Determination of the biaxial strain in the (001) plane that yields a prescribed minimum direct gap in SrTiO3 (I4/mcm)

The aim is a minimum direct gap of 2.172 eV for SrTiO3 (I4/mcm), with a tolerance of 0.010 eV. The required biaxial strain in the (001) plane is located by a series of PBE calculations in VASP. The settings considered here are restricted to -3.6, -2.4, -1.2 and 0 %.

At 0 %, a value of 1.881 eV is obtained. The first calculation used the setting at one end of the range and gave a value below the target. The search was accordingly restricted to the remaining side, where −2.4 % yielded 2.074 eV.

A linear estimate from the last two runs places the target near −3.6 %. The closest setting available is −3.6 %, and it yields 2.175 eV. The result is therefore sufficiently close to the target of 2.172 eV, and no further runs were needed.